We seek the biaxial strain in the (0001) plane at which GaInSeS (P-6m2) has a minimum direct gap of 0.76 eV, to within 0.03 eV. The minimum direct gap is calculated with PBE+D3(BJ) using the unnamed plane-wave code. Consider only -1.5, -0.75, 0, +0.75 and +1.5 %, since runs at any other setting are not possible here.

The first run, at 0 %, gives 0.60 eV. Too low. To learn which way to move, a second run follows at -1.5 %, giving 0.90 eV.

Drawing a straight line through the last two results puts the target near -0.80 %. The closest setting available is -0.75 %. It gives 0.75 eV. This lies within the tolerance, and the search ends.

All runs are tabulated below in the order performed.

| strain (%) | minimum direct gap (eV) |
|---|---|
| 0 | 0.60 |
| -1.5 | 0.90 |
| -0.75 | 0.75 |